The target is a band gap of 2.63 eV, within 0.08 eV, among 15 crystals of space group R3. We evaluate the candidates singly with WC in GPAW. The table below lists the mean nearest-neighbour distance of every candidate from earlier calculations.

| candidate | mean nearest-neighbour distance (Å) |
|---|---|
| Li2NbBiO6 | 1.9787 |
| YGa2InO6 | 2.0486 |
| HfZn2GeO6 | 1.9391 |
| ScAlGa2O6 | 1.9424 |
| HfZn2SnO6 | 2.0361 |
| ScIn3O6 | 2.1005 |
| Si7Sn | 2.3810 |
| Ca2ZrHfS6 | 2.5765 |
| ScGa2InO6 | 2.0150 |
| Li2NbVO6 | 1.8420 |
| ScAl2InO6 | 1.9276 |
| ScAlGaInO6 | 1.9607 |
| Na2TaNbO6 | 2.0132 |
| ScGa3O6 | 1.9718 |
| ScGaIn2O6 | 2.0508 |

Among crystals of space group R3, a larger mean nearest-neighbour distance mostly goes with a smaller band gap, according to earlier results. The search uses this to pick the next candidate.

The first candidate is HfZn2SnO6, and its band gap comes out as 2.37 eV.

Too low. The next candidate, Li2NbBiO6, has a smaller mean nearest-neighbour distance (1.9787 Å) and yields 1.62 eV.

The result for Li2NbBiO6 moves away from the target, against the rule of thumb, so the mean nearest-neighbour distance is not all that counts. The search goes on. Since the value lies below the target, we choose a smaller mean nearest-neighbour distance and calculate Li2NbVO6 (1.8420 Å), which gives 2.58 eV.

That matches the target of 2.63 eV, and the search stops after three runs.